This search covers 10 crystals that contain arsenic. It looks for a formation energy of −1.19 eV/atom, within 0.02 eV/atom. Each run is a PBE calculation in Quantum ESPRESSO for a single candidate. The following table gives each candidate with its mean atomic mass, known beforehand.

```
candidate             mean atomic mass (u)
In4BAsP4 (Imm2)                         67
Al3GaIn4Sb4As4 (R3m)                    87
NaHgAsS3 (Cc)                           66
ZnGaAgAs2 (P2/m)                        79
AsTe (rock salt)                       101
Ga3InAs3P (Pmm2)                        72
LiNiAsO4 (I-4)                          29
TiTlAsSe5 (P-1)                         90
In2Au2SbAs2P (Pmm2)                    116
Al2GaIn2As5 (R3m)                       73
```

Among crystals that contain arsenic, a higher mean atomic mass mostly goes with a higher formation energy. Earlier results show this. The search uses it as a guide.

Run 1: Ga3InAs3P. Result: −0.32 eV/atom.

Since the value is too high, LiNiAsO4 follows. Its mean atomic mass of 29 u is lower. The calculation gives −1.19 eV/atom.

This crystal is the one sought. The search ends after two runs.